Which strain along [110] under uniaxial stress gives AlNi (CsCl type) a volume per atom of 11.68 Å³ within 0.01 Å³? Calculations with PBEsol in VASP answer this. Calculations are available only at -2.4, -1.6, -0.8 and 0 %.

Starting from 0 % gives 11.72 Å³.
The search moves to -1.6 %, because the value is too high and stretching a crystal usually gives it more volume. The result there is 11.64 Å³.
A straight line through the last two results puts the target near -0.80 %. We run the nearest available setting, -0.8 %, and get 11.68 Å³.
This meets the target within the tolerance, which ends the search.